# Strain along [100] under uniaxial stress required for a target transverse strain in La3NbO7 (Cmcm)

At which strain along [100] under uniaxial stress does La3NbO7 (Cmcm) have a transverse strain of 1.012 %, within 0.090 %? This is determined with r2SCAN calculations in VASP. Permitted settings for the runs are -2.4, -1.2, +1.2 and +2.4 %. Intermediate values are not available.

At +2.4 %, the result is −0.941 %. A crystal that is stretched in one direction usually shrinks across it. As the value is too low, +1.2 % is the next setting to try. It gives −0.475 %.

A linear estimate from the last two runs puts the target at about −2.6 %. The run at −2.4 %, the closest setting, gives 0.953 %. The target is met within the tolerance, which ends the search.

The table gives every run from the preceding steps, ordered as they were performed.

| strain (%) | transverse strain (%) |
|---|---|
| 2.4 | −0.941 |
| 1.2 | −0.475 |
| −2.4 | 0.953 |